**Which of the crystals that contain arsenic meets the minimum direct gap requirement**

This memo describes a search among 8 crystals that contain arsenic for a crystal whose minimum direct gap is 6.414 eV, within 0.200 eV. Each candidate is calculated in turn with r2SCAN+rVV10 in VASP. All calculations used structures that had been relaxed beforehand with r2SCAN.

The known mean atomic mass of all candidates is listed below.

<table>
<tr><th>candidate</th><th>structure</th><th>mean atomic mass (u)</th></tr>
<tr><td>Al2Ga3InAs6</td><td>P3m1</td><td>69.0</td></tr>
<tr><td>AlGa2Sb2As</td><td>Imm2</td><td>80.8</td></tr>
<tr><td>FeAs2</td><td>Pnnm</td><td>68.6</td></tr>
<tr><td>Sr4As2O</td><td>I4/mmm</td><td>73.8</td></tr>
<tr><td>CsAsF6</td><td>R-3</td><td>40.2</td></tr>
<tr><td>In5As3P2</td><td>Imm2</td><td>86.1</td></tr>
<tr><td>AlGa2As3</td><td>P3m1</td><td>65.2</td></tr>
<tr><td>AlGa2AsP2</td><td>Imm2</td><td>50.5</td></tr>
</table>

Among crystals that contain arsenic, a higher mean atomic mass has mostly gone together with a smaller minimum direct gap in earlier results, and the search uses this to choose the next candidate.

Starting with AlGa2Sb2As, the calculated minimum direct gap is 0.986 eV. That is too low. A candidate with a lower mean atomic mass is needed, so AlGa2AsP2 (50.5 u) comes next and gives 2.103 eV. Since the value is too low, the next choice is CsAsF6, with a lower mean atomic mass of 40.2 u. The result is 6.665 eV. The search stops here. Based on the results collected and the rule used for the search, the crystal we are looking for should have a mean atomic mass between 40.2 u and 50.5 u, but no candidate that has not yet been tried lies in that interval. The nearest value found was 6.665 eV, for CsAsF6.